Task: find the biaxial strain in the (11-20) plane at which the minimum direct gap of ScGaO3 (P6_3/mmc) reaches 4.95 eV, within 0.03 eV. Calculations with HSE06 in VASP answer this. All structures had been relaxed with r2SCAN before these calculations. The available settings are limited to -2.4, -1.2, 0, +1.2 and +2.4 %. No other values can be run.

At -2.4 %, the result is 5.07 eV. The first run already used a setting at the end of the range, and its value came out too high. That leaves only the settings on one side of it, so the next run uses 0 %. It gives 4.83 eV. A linear estimate from the last two runs puts the target at about -1.2 %. The run at -1.2 %, the closest setting, gives 4.96 eV. That meets the target within the tolerance. The search stops here after three runs.